Selecting, from crystals of two elements, a crystal of given longitudinal speed of sound

The aim is to identify which of 10 crystals of two elements has a longitudinal speed of sound of 9.063 km/s, to within 0.100 km/s. The longitudinal speed of sound is calculated with PBE in CP2K, one candidate at a time. The following table lists the mean nearest-neighbour distance of the candidates, taken from earlier calculations.

```
candidate           mean nearest-neighbour distance (Å)
SiSn (wurtzite)                                  2.6336
NaCl (rock salt)                                 2.8628
WGe2 (I4/mmm)                                    2.7087
Ti3Hg (Cu3Au type)                               2.9284
TaHg3 (Cu3Au type)                               3.0707
Sn3N4 (I-43d)                                    2.0959
NiS (rock salt)                                  2.3675
TaMo (Cmmm)                                      2.7591
NbO2 (rutile)                                    2.0380
MoO3 (ReO3 type)                                 1.9154
```

The choice of candidates draws on earlier results for crystals of two elements, which indicate that a larger mean nearest-neighbour distance mostly goes together with a lower longitudinal speed of sound.

Starting with Ti3Hg, the calculated longitudinal speed of sound is 4.736 km/s.

The result is below the target, which points to a crystal with a smaller mean nearest-neighbour distance. For MoO3, with a mean nearest-neighbour distance of 1.9154 Å, the value obtained is 9.125 km/s.

As this value is within the tolerance of the target, the search is concluded, and this crystal is the one sought.